Aim: among 14 point defects in crystals that contain selenium, find one with a change in volume per atom of 3.722 %, within 0.200 %. Candidates are calculated one by one with rev-vdW-DF2 in VASP. Known distance to the site's neighbours per candidate, taken from previous calculations:

<table>
<tr><th>candidate</th><th>crystal structure</th><th>defect</th><th>mean distance to neighbours (Å)</th></tr>
<tr><td>ZrSe2</td><td>CdI2 type</td><td>Au-doped, cell of 27 atoms</td><td>2.71</td></tr>
<tr><td>TaTeSe</td><td>P-6m2</td><td>Bi-doped, cell of 24 atoms</td><td>3.07</td></tr>
<tr><td>GeSnSe2</td><td>Pmc2_1</td><td>12.5% Sb, −0.5% biaxial strain in the (001) plane</td><td>2.74</td></tr>
<tr><td>PbSe</td><td>rock salt</td><td>12.5% I</td><td>3.26</td></tr>
<tr><td>MoTeSe</td><td>P-6m2</td><td>In-doped, cell of 24 atoms</td><td>2.96</td></tr>
<tr><td>W3MoSe4S4</td><td>Pmm2</td><td>Sb-doped, cell of 24 atoms</td><td>2.79</td></tr>
<tr><td>TiSeS</td><td>P-3m1</td><td>Cl-doped, cell of 24 atoms</td><td>2.54</td></tr>
<tr><td>TiMoSe4</td><td>P-6m2</td><td>V-doped, cell of 24 atoms</td><td>2.51</td></tr>
<tr><td>W2TeSe2S</td><td>P3m1</td><td>25% P</td><td>2.40</td></tr>
<tr><td>SiSe2</td><td>Ibam</td><td>Br-doped, cell of 36 atoms</td><td>2.52</td></tr>
<tr><td>Zr2TiSe6</td><td>C2/m</td><td>Ta-doped, cell of 27 atoms</td><td>2.61</td></tr>
<tr><td>TiWSe4</td><td>P-6m2</td><td>Sc-doped, cell of 24 atoms</td><td>2.65</td></tr>
<tr><td>NbWTe2Se2</td><td>P3m1</td><td>In-doped, cell of 24 atoms</td><td>2.84</td></tr>
<tr><td>GeSnSeS</td><td>Pm</td><td>25% Bi</td><td>2.92</td></tr>
</table>

The choice of candidate relies on earlier results for point defects in crystals that contain selenium, in which a larger distance to the site's neighbours mostly came with a larger change in volume per atom.

For In-doped NbWTe2Se2, calculated first, the result is 3.133 %.

Being below the target, this result points to a crystal with a larger distance to the site's neighbours. GeSnSeS with 25% Bi, whose distance to the site's neighbours is 2.92 Å, gives 2.121 %.

Contrary to the expected trend, GeSnSeS with 25% Bi ends up further from the target. The distance to the site's neighbours does not account for everything. A larger distance to the site's neighbours should raise the result. Candidate Bi-doped TaTeSe (3.07 Å) gives 2.127 %.

Since the value is below the target, PbSe with 12.5% I follows, with its larger distance to the site's neighbours of 3.26 Å. It gives 3.791 %.

That matches the target within tolerance. The search ends with this crystal.